## Dependence of the mean nearest-neighbour distance of Al2PN (P3m1) on pressure

The question is at which pressure the mean nearest-neighbour distance of Al2PN (P3m1) comes to 1.964 Å to within 0.003 Å. It is answered by calculations with LDA in GPAW. No setting other than 0, 5, 10 and 15 GPa can be used in the runs.

An initial run at 0 GPa returns 2.013 Å. At this stage the result is too high, and pressure usually brings the atoms closer together. Setting 5 GPa is therefore run next. It gives 1.992 Å. Drawing a straight line through the two latest results puts the target near 11.7 GPa, so the next run is at 10 GPa. It gives 1.973 Å. Not far enough yet. The next setting, 15 GPa, lies further in the same direction and returns 1.957 Å. No setting meets the tolerance. The target of 1.964 Å lies between the results for the neighbouring settings 10 GPa and 15 GPa, but neither result is close enough. The nearer is 15 GPa, with 1.957 Å. A straight line between the two results reaches the target at about 12.8 GPa.